This search looks for the pressure that brings the density of Al3Ga3WO12 (R3) to 6.358 g/cm³ within 0.010 g/cm³. All runs use PBEsol in ABINIT 10.8.3. Runs are possible at 0, 3, 6 and 9 GPa only, so the answer has to be one of these settings.

Starting at 0 GPa, the calculation gives 6.115 g/cm³. With the value too low, the choice of the next setting follows from the fact that pressure raises the density. It is 3 GPa, with a result of 6.197 g/cm³. From a linear estimate through the last two runs, the target lies near 8.9 GPa, so the next run is at 9 GPa, the closest setting available. It gives 6.352 g/cm³. With this value inside the tolerance, the search stops after three runs.